Which of 12 films that contain gallium has an ionisation energy of 5.67 eV, within 0.09 eV? Candidates are calculated one at a time with LDA in SIESTA. All structures used here had previously been relaxed with PBE. From earlier calculations, the band gap of each candidate is known. The values are given in the following table.

| candidate | crystal structure | film | band gap (eV) |
|---|---|---|---|
| Al4GaSb5(11-20) | R3m | 8.8 Å | 0.8 |
| InGaZnO4(11-20) | R3m | 8.4 Å | 1.3 |
| Na2LiGaAs2(110) | Cmce | 4.6 Å | 0.8 |
| Li2AlGaO4(010) | C2/m | 4.3 Å | 1.9 |
| Al3GaSb4(11-20) | R3m | 4.4 Å | 1.4 |
| AlGaSbP(11-20) | R3m | 8.3 Å | 0.9 |
| AlGaO3(100) | C2/m | 17.7 Å | 2.9 |
| AlGaTlP3(010) | Imm2 | 8.0 Å | 1.1 |
| CaGaGeH(11-20) | P3m1 | 4.2 Å | 0.5 |
| Ga2Se3(010) | Cc | 18.0 Å | 1.0 |
| GaAlN2(11-20) | P3m1 | 7.9 Å | 2.1 |
| Al3Ga2Sb4As(100) | Imm2 | 8.7 Å | 0.6 |

Earlier results for films that contain gallium show that those with a larger band gap mostly have a higher ionisation energy. This was used to guide the choice.

Starting with Al3GaSb4(11-20), the calculated ionisation energy is 5.12 eV.

Because the result is too low, Li2AlGaO4(010) is calculated next, as its band gap of 1.9 eV is larger. It gives 5.64 eV.

With this result the search is complete: this crystal is the one required.